# Screening crystals of three elements by band gap

Which of 13 crystals of three elements has a band gap of 6.66 eV, within 0.20 eV? To find out, I calculated the band gap of the candidates one at a time with AK13 in VASP 6.6.1. The calculations used crystal structures that had previously been relaxed with HSE06.

For all candidates the mean atomic mass was already available, as follows:

| candidate | structure | mean atomic mass (u) |
|---|---|---|
| MgSiO3 | R-3 | 20.08 |
| CaGe2O5 | C2/c | 33.17 |
| SrWO4 | I4_1/a | 55.91 |
| CaPb2O5 | C2/c | 66.81 |
| GaAlN2 | P3m1 | 31.18 |
| SrTiO3 | I4/mcm | 36.70 |
| W2SO5 | P4mm | 59.97 |
| Cd2SnO4 | Pbam | 58.22 |
| ScVO4 | I4_1/amd | 26.65 |
| Sr3SiO | Imma | 61.39 |
| CaSi2O5 | C2/c | 22.03 |
| CaSn2O5 | C2/c | 44.69 |
| AlInP2 | P3m1 | 50.94 |

To choose the next candidate, I relied on earlier results for crystals of three elements: those with a higher mean atomic mass mostly show a smaller band gap.

I began with ScVO4, whose band gap came out as 3.16 eV.

To bring the value up, the next crystal needed a lower mean atomic mass. I took MgSiO3, with 20.08 u, and the result was 8.06 eV.

On a straight line through the two latest results, the target corresponds to a mean atomic mass of about 21.96 u. Among the remaining crystals, CaSi2O5 is closest at 22.03 u. It gave 6.71 eV.

This is the crystal sought. The search took three runs in total.